# Which biaxial strain in the (001) plane gives NiSi (Pnma) the wanted density

Using PBEsol in VASP 6.6.1, I searched for the biaxial strain in the (001) plane at which NiSi (Pnma) has a density of 6.084 g/cm³, to within 0.009 g/cm³. The available runs cover -1.6, -0.8, 0, +0.8 and +1.6 % and nothing in between.

The first run, at +1.6 %, gives 6.012 g/cm³.

At this point the value was too low, and it is known that stretching a crystal usually lowers its density. Following that, I tried +0.8 %, which gave 6.056 g/cm³.

By a linear estimate from the last two runs, the target lies near +0.29 %. I run the closest available setting, 0 %, and get 6.102 g/cm³.

No available setting hits the target of 6.084 g/cm³ within the tolerance. It lies between the results of 0 % and +0.8 %, which are next to each other. Of these two, 0 % comes closest, giving 6.102 g/cm³. By a straight line between them, the target would be reached at about +0.31 %.